Search over share of O replaced by Se for a wanted lattice parameter b of YTaO4 (P2/c)

At which share of O replaced by Se does the lattice parameter b of YTaO4 (P2/c) reach 5.719 Å within 0.030 Å? Determined by calculations with HSE06 in the unnamed code. Runs are possible only at 0, 3.12, 6.25 and 12.5 %.

Starting at 12.5 %, the result is 6.121 Å.

The first run used the extreme setting, and its value was too high, so only settings on one side remain. Next is 6.25 %, giving 6.091 Å.

Still short of the target after a step the right way. At 3.12 %, further on, the result is 5.715 Å.

That matches 5.719 Å within tolerance, and the search stops here, after three runs.

The setting for exactly 5.719 Å, interpolated between runs, is about 3.15 %.

Each run above, listed in sequence:

```
share replaced (%)  b (Å)
12.5                6.121
6.25                6.091
3.12                5.715
```